# How the biaxial strain in the (11-20) plane is chosen to give LiO (P6_3/mmc) a wanted minimum optical phonon frequency

For LiO (P6_3/mmc), a minimum optical phonon frequency of 96 cm⁻¹ is wanted, with a tolerance of 2 cm⁻¹. The biaxial strain in the (11-20) plane is changed from run to run, and the minimum optical phonon frequency is calculated each time with PBEsol in VASP 6.6.1. Calculations can be run only at the following settings: -3, -1.5, 0, +1.5 and +3 %.

The search is started at 0 %, where 134 cm⁻¹ is obtained.

The result is too high, but with only one run it is not known which way the setting should be changed. A second run is therefore made at +1.5 %, and 120 cm⁻¹ is obtained.

By a linear estimate through the last two points, about +4.1 % would be needed. The run is therefore made at +3 %, the nearest available setting, and gives 97 cm⁻¹.

The result is close enough to the target, 96 cm⁻¹, and no further runs are needed. In total, three runs were made.